### Search among crystals of two elements for a crystal with a prescribed volume per atom

We sought which of 14 crystals of two elements has a volume per atom of 9.00 Å³, within 0.50 Å³, calculating the volume per atom one candidate at a time with HISS in the unnamed code. Each candidate's mean atomic mass, known in advance, is listed below.

| candidate | structure | mean atomic mass (u) |
|---|---|---|
| WO2 | rutile | 72 |
| ScN | P4_2/mnm | 29 |
| TaNb5 | F-43m | 108 |
| RuO2 | rutile | 44 |
| PtN2 | Pa-3 | 74 |
| PtSi2 | Pnnm | 84 |
| HgS | rock salt | 116 |
| TaPd | R-3m | 144 |
| MoP | WC type | 63 |
| Lu3N2 | R-3m | 111 |
| NiO | R-3m | 37 |
| MoC | P6_3/mmc | 54 |
| GaAs | wurtzite | 72 |
| Pd3Ge | I4/mcm | 98 |

The choice among the candidates is guided by earlier results for crystals of two elements, in which a higher mean atomic mass mostly came with a larger volume per atom. We began with MoC, whose volume per atom comes out as 10.08 Å³. As the result is too high, RuO2 was taken next because of its lower mean atomic mass, 44 u, and it gives 10.15 Å³. The result for RuO2 runs counter to the rule of thumb and lies further from the target, so the mean atomic mass does not settle the matter by itself. With the result above the target, we turned to NiO, whose mean atomic mass of 37 u is lower, and found 9.02 Å³. This matches the target of 9.00 Å³ within the tolerance, so this crystal is the one in question.